On the pressure required for a given density of Si5Ge3 (Cm)

For Si5Ge3 (Cm), the pressure is sought at which the density equals 3.69 g/cm³ within a tolerance of 0.01 g/cm³. The calculations are done with r2SCAN in VASP 6.6.1. Calculations can be carried out only at the following settings: 0, 2, 4, 6 and 8 GPa.

The first run, at 0 GPa, gives 3.54 g/cm³.

The result so far is too low, and since pressure raises the density, the setting 4 GPa is the appropriate next step. It gives 3.69 g/cm³. The result agrees with the target of 3.69 g/cm³ within the tolerance, so the search is complete after two runs.